Looking through films with (11-20) faces for a given surface energy

The question is which of 10 films with (11-20) faces has a surface energy of 1.23 J/m², within 0.08 J/m². I calculated the surface energy for one candidate at a time, with PBE in VASP 6.6.1.

Each candidate's mean nearest-neighbour distance is known from earlier calculations, as follows:

| candidate | crystal structure | film | mean nearest-neighbour distance (Å) |
|---|---|---|---|
| ZnSe(11-20) | wurtzite | 8.1 Å | 2.42 |
| InP(11-20) | wurtzite | 4.2 Å | 2.51 |
| Ga3In2As5(11-20) | R3m | 4.2 Å | 2.48 |
| ScVC2(11-20) | R-3m | 6.1 Å | 1.99 |
| Ga5Sb3As2(11-20) | R3m | 8.5 Å | 2.58 |
| FeCo(11-20) | R-3m | 7.6 Å | 2.42 |
| Al3As2P(11-20) | P3m1 | 4.0 Å | 2.36 |
| Al2CuAg(11-20) | R3m | 5.8 Å | 2.56 |
| AgSnTeSe(11-20) | R3m | 6.3 Å | 2.76 |
| LuYO3(11-20) | P-3m1 | 3.6 Å | 2.09 |

Earlier results tell us something about films with (11-20) faces. When the mean nearest-neighbour distance is larger, the surface energy is mostly lower. I relied on that.

ScVC2(11-20) came first. Its surface energy is 2.28 J/m². The result is above the target. I moved to a crystal with a larger mean nearest-neighbour distance, Al3As2P(11-20) with 2.36 Å. It comes out at 0.60 J/m². This falls short. LuYO3(11-20) has a smaller mean nearest-neighbour distance, 2.09 Å, so I tried it next. It gives 1.19 J/m². So this is the crystal that meets 1.23 J/m².